# Films that contain antimony: selection of a crystal with a given electron affinity

A crystal with an electron affinity of 2.5 eV, within a tolerance of 0.1 eV, is sought among 10 films that contain antimony. Calculations are performed one crystal at a time, with PBEsol in Quantum ESPRESSO 7.5.

Earlier calculations provide the mean nearest-neighbour distance for every candidate, as shown below.

```
candidate	crystal structure	film	mean nearest-neighbour distance (Å)
B5Sb2AsP2(11-20)	R3m	3.4 Å	1.949
Sb4Te3Se3(010)	C2/m	4.1 Å	2.641
KCdSb(100)	P4/nmm	4.8 Å	3.029
Ca4SbAsO(100)	I4mm	9.1 Å	2.544
ZnSb2O6(100)	P4_2/mnm	7.0 Å	1.962
Al3SbAs2(010)	Imm2	12.4 Å	2.486
GaSb(110)	zinc blende	10.8 Å	2.634
GaIn2SbAs2(100)	Imm2	8.6 Å	2.545
AlGa4Sb5(11-20)	R3m	8.7 Å	2.641
Rb3Sb(0001)	P6_3/mmc	11.1 Å	3.679
```

The choice of candidates is guided by earlier results for films that contain antimony, in which a larger mean nearest-neighbour distance mostly goes with a smaller electron affinity.

Starting with AlGa4Sb5(11-20), a value of 4.0 eV was obtained. Since the value was above the target, KCdSb(100) was tried next, with a larger mean nearest-neighbour distance of 3.029 Å. The result was 2.4 eV. The result lies within the tolerance, and the crystal is taken as the one that was looked for.